At which biaxial strain in the (001) plane does LaLuO3 (P2_1/m) have a band gap of 3.871 eV, within 0.010 eV? We answer this question with PBEsol calculations in ABINIT. We can only run the calculations at -1, 0, +1 and +2 %.

We start at -1 % and obtain 3.700 eV. I start at one end of the range, and the result falls short. This leaves settings on one side only. With 0 %, the value becomes 3.790 eV.

A linear estimate from the last two points puts the target at about +0.9 %. The closest setting available is +1 %, and it yields 3.874 eV. This lies within the tolerance of the target, so the search ends after three runs.

To keep track of the steps, the table below sets out every run in the order in which it happens.

```
strain (%)  band gap (eV)
-1                  3.700
0                   3.790
1                   3.874
```